This page records a search for the pressure that brings the volume per atom of Ge2BiSb3Te8 (Cm) to 29.8 Å³ (tolerance 0.2 Å³), using PET-OMat-S in UPET 0.3.1. I have 0, 1.5, 3 and 4.5 GPa to choose from when setting up runs, and nothing in between.

Starting at 0 GPa, I get 31.3 Å³.

The result so far is too high. Since pressure lowers the volume per atom, I moved to 1.5 GPa, which gives 29.8 Å³.

This lies within the tolerance, which ends the search after two runs.